At what pressure does the mean nearest-neighbour distance of SiGeSn2 (P-4m2) come to 2.5672 Å? A result within 0.0030 Å is accepted, and each run is made with GFN1-xTB in tblite 0.8.0. Calculations can be carried out at the following settings only: 0, 1.5, 3, 4.5 and 6 GPa.

At 0 GPa, the calculation yields 2.6196 Å. It is known that pressure usually brings the atoms closer together. With the current value too high, the setting is therefore moved to 3 GPa, and 2.5836 Å is obtained.

A straight-line estimate from the last two runs gives approximately 4.4 GPa. The nearest possible setting, 4.5 GPa, is taken, and a value of 2.5679 Å results. This value is accepted, as it lies within the tolerance of the target.